**Looking through crystals that contain yttrium for the right mean nearest-neighbour distance**

Among 10 crystals that contain yttrium, we looked for a crystal whose mean nearest-neighbour distance came to 2.08 Å, to within 0.04 Å, running PET-MAD-S 1.6 in UPET for one candidate at a time.

We already had the mean atomic mass for each candidate, as the table below shows.

| candidate | mean atomic mass (u) |
|---|---|
| YAg (Cmcm) | 98.4 |
| YAl2Ga3N6 (P3m1) | 36.3 |
| CsY2AsC (P4mm) | 79.5 |
| YMg2 (P6/mmm) | 45.8 |
| Y2MgSb2 (P4/mbm) | 89.1 |
| Y3Ga2InN6 (Cm) | 50.4 |
| Y2ScAlGaN5 (Cm) | 39.0 |
| LiY6Sc (P-6m2) | 73.2 |
| Y2GaInO6 (R3) | 45.8 |
| Y2O3 (P-3m1) | 45.2 |

Earlier work on crystals that contain yttrium had shown that a higher mean atomic mass mostly meant a larger mean nearest-neighbour distance, so we chose accordingly. The first candidate was Y2O3, and its mean nearest-neighbour distance came out as 2.27 Å. It was too high, so we went for a crystal with a lower mean atomic mass. That was YAl2Ga3N6, at 36.3 u, and it came out at 1.95 Å. The linear estimate from the last two results gave a mean atomic mass of about 39.9 u for the target. Nearest among the rest was Y2ScAlGaN5, at 39.0 u, with a result of 2.11 Å. This was the crystal we wanted, so we stopped there.